Biaxial strain in the (001) plane as a handle on the maximum atomic spin moment of ZrHfCr2N4 (Cmmm)

At which biaxial strain in the (001) plane does the maximum atomic spin moment of ZrHfCr2N4 (Cmmm) reach 2.588 μB, to within 0.010 μB? We answer this with PBE calculations in SIESTA. The set of possible settings is limited to -4.5, -3, -1.5 and 0 %.

The search begins with a run at 0 %, which gives 2.802 μB. An extreme setting was used first, and the result was too high. The remaining candidates all lie on one side of it. Next is -1.5 %, with a result of 2.727 μB.

From the last two runs, a linear estimate places the target at about -4.3 %. At -4.5 %, the nearest available setting, we obtain 2.581 μB. This result is close enough to 2.588 μB, so we stop here.